Using VASP with r2SCAN, candidates from 15 films that contain selenium are calculated one by one until one has an ionisation energy of 5.30 eV within 0.07 eV. Geometries come from an earlier relaxation with PBEsol. Listed below is the band gap for each candidate, taken from earlier calculations.

| candidate | crystal structure | film | band gap (eV) |
|---|---|---|---|
| CdHg2Te2Se(010) | – | 14 Å, Se at the surface | 0.65 |
| Hg5Se4S(11-20) | R3m | 8.6 Å | 0.84 |
| Ge3TeSeS(010) | Cm | 5.9 Å | 0.66 |
| Ti2SeO3(001) | – | 9 Å, Se at the surface | 1.93 |
| OsSe2(001) | Pa-3 | 5.9 Å | 0.34 |
| GeSe(11-20) | R3m | 21.5 Å | 0.52 |
| TeSe2(10-11) | – | 10 Å, Se at the surface | 0.34 |
| SnPbTeSe(11-20) | R3m | 4.4 Å | 1.29 |
| CdPbSe2(100) | Pmn2_1 | 4.0 Å | 1.35 |
| Pb4Te2SeS(010) | C2/m | 8.8 Å | 1.25 |
| AlAgSeS(010) | Cc | 4.1 Å | 2.95 |
| MgCdSe2(110) | I-42d | 4.2 Å | 2.91 |
| Pb3SeS2(001) | Immm | 19.0 Å | 0.31 |
| SnSeS(110) | I4_1md | 7.9 Å | 1.00 |
| Pb4SeS3(10-10) | R-3m | 3.6 Å | 0.95 |

Earlier results for films that contain selenium show that those with a larger band gap mostly have a higher ionisation energy. This guides the choice.

1. First up: AlAgSeS(010), with an ionisation energy of 6.34 eV.
2. Above target, so the search moves to a smaller band gap: Ti2SeO3(001) at 1.93 eV gives 6.96 eV.
3. This time the rule fails: Ti2SeO3(001) moves away from the target, so more than band gap is at play. The search proceeds. Since the result exceeds the target, Pb3SeS2(001) follows, with a smaller band gap of 0.31 eV, and yields 4.31 eV.
4. Drawing a straight line through the last two points suggests a band gap of roughly 0.92 eV, so Pb4SeS3(10-10) (0.95 eV) is next. It gives 4.58 eV.
5. With the value too low, SnPbTeSe(11-20) is tried next for its larger band gap of 1.29 eV. Result: 4.77 eV.
6. That is too low, so a crystal with a larger band gap is next: CdPbSe2(100), whose band gap is 1.35 eV. It gives 5.33 eV.

This crystal is the one sought, matching 5.30 eV. The search ends after six runs.